## A target effective electron mass among crystals that contain sulfur

We look for a crystal among 10 crystals that contain sulfur whose effective electron mass is 0.243 mₑ, to within 0.010 mₑ. Candidates are calculated one by one with LDA in Elk. The structures used here are not relaxed with the same method. They were relaxed earlier with PBEsol. The minimum direct gap of each candidate is known from earlier calculations and is listed below.

```json
[
  {"candidate": "Ba3SeS2 (P-6m2)", "minimum direct gap (eV)": 2.06},
  {"candidate": "CaS (rock salt)", "minimum direct gap (eV)": 2.92},
  {"candidate": "ZnBeS2 (P-4m2)", "minimum direct gap (eV)": 3.02},
  {"candidate": "Cd3PbSeS3 (P3m1)", "minimum direct gap (eV)": 0.93},
  {"candidate": "TaAu3S4 (P-43m)", "minimum direct gap (eV)": 0.92},
  {"candidate": "Mg3SeS2 (P-6m2)", "minimum direct gap (eV)": 2.02},
  {"candidate": "ZnCd5Se4S2 (P3m1)", "minimum direct gap (eV)": 0.44},
  {"candidate": "SrHfS3 (cubic perovskite)", "minimum direct gap (eV)": 0.93},
  {"candidate": "LiSbS2 (R-3m)", "minimum direct gap (eV)": 0.88},
  {"candidate": "Ca3SeS2 (P-6m2)", "minimum direct gap (eV)": 2.39}
]
```

The choice is guided by what earlier results show for crystals that contain sulfur: where the minimum direct gap is larger, the effective electron mass is mostly larger as well.

We start with Ca3SeS2. Its effective electron mass is 0.572 mₑ. Since the result exceeds the target, the next choice is ZnCd5Se4S2, whose minimum direct gap of 0.44 eV is smaller. It yields 0.060 mₑ. Since the value falls short of the target, Cd3PbSeS3 was taken next because of its larger minimum direct gap of 0.93 eV. The result is 0.247 mₑ. So this is the crystal that was looked for, and no further candidates need to be checked.